Screening of crystals of space group P4/mmm for a target longitudinal speed of sound

This section searches 14 crystals of space group P4/mmm for a longitudinal speed of sound of 4.506 km/s, within 0.100 km/s. Calculations are done individually with UPET 0.3.1, using PET-OMAD-S.

Values of volume per atom for each candidate, from earlier calculations, are listed below.

| candidate | volume per atom (Å³) |
|---|---|
| Al2RuOs | 13.285 |
| TaAu | 16.868 |
| CsPbBrCl2 | 37.106 |
| Ag2BrCl | 21.562 |
| Ta2Al5Cu | 15.342 |
| CsPbBr2Cl | 38.764 |
| AlCuPt2 | 13.596 |
| Zr3Pd5 | 17.120 |
| NbCu | 14.509 |
| CuRe | 13.119 |
| ZnNiAu2 | 14.306 |
| SrCa2BiN | 24.413 |
| Ti2BeRu | 13.508 |
| TiRu6Mo | 13.787 |

Earlier results for crystals of space group P4/mmm show that those with a larger volume per atom mostly have a lower longitudinal speed of sound. This guides the choice of candidates.

The first candidate is Ag2BrCl. Its longitudinal speed of sound comes out as 3.161 km/s. Too low. Moving to a smaller volume per atom, the next run is CuRe (volume per atom 13.119 Å³), with a result of 4.638 km/s. The linear estimate is a volume per atom of about 13.874 Å³. Among the candidates not yet calculated, TiRu6Mo is closest with 13.787 Å³. It gives 6.181 km/s. The result for TiRu6Mo does not follow the trend in volume per atom. The search is continued with this in mind. Since the value is above the target, Zr3Pd5 is chosen next for its larger volume per atom of 17.120 Å³. It yields 4.554 km/s. With this result the target of 4.506 km/s is met. This is the crystal sought.